Target: a density of 3.657 g/cm³ (within 0.005 g/cm³) for Ca4Cd4As3PCl4 (P-6m2). The biaxial strain in the (0001) plane is varied and each setting is calculated with PBE in GPAW. Calculations are available only at -0.5, 0, +0.5 and +1 %.

The first run, at 0 %, gives 3.624 g/cm³.

The current result is too low, and stretching a crystal usually lowers its density. The search therefore moves to -0.5 %. This gives 3.656 g/cm³. With this run the target of 3.657 g/cm³ is reached within the tolerance, after two runs in all.